Which of 11 crystals of space group R-3 had a minimum direct gap of 3.0 eV, within 0.2 eV? To find out, we calculated the minimum direct gap of one candidate at a time, using GLLB-SC in GPAW 26.7.0. Before these calculations, the crystal structures had been relaxed with PBEsol. The mean atomic mass of each candidate was known beforehand and is listed below.

| candidate | mean atomic mass (u) |
|---|---|
| RbAsF6 | 34.30 |
| Li2NbBiO6 | 41.18 |
| ScGaO3 | 32.54 |
| KAsF6 | 28.50 |
| NaAsF6 | 26.49 |
| KSbO3 | 41.77 |
| CsAsF6 | 40.23 |
| ZnGeO3 | 37.20 |
| CdSnO3 | 55.82 |
| LiAsF6 | 24.48 |
| LiNbO3 | 29.57 |

Our choice was guided by earlier results for crystals of space group R-3. In those, a higher mean atomic mass had mostly come with a smaller minimum direct gap.

Our first calculation was for Li2NbBiO6, which gave 3.3 eV.

The last value was too high, so we looked for a higher mean atomic mass. With 41.77 u, KSbO3 fit, and it gave 5.8 eV.

Against the rule of thumb, KSbO3 took us further from the target. This showed that the mean atomic mass alone did not decide the result, and the search went on. Since the value was too high, the next candidate needed a higher mean atomic mass. We took CdSnO3 (55.82 u), which gave 3.0 eV.

Its result fell within the tolerance of the target, and we ended the search after three runs.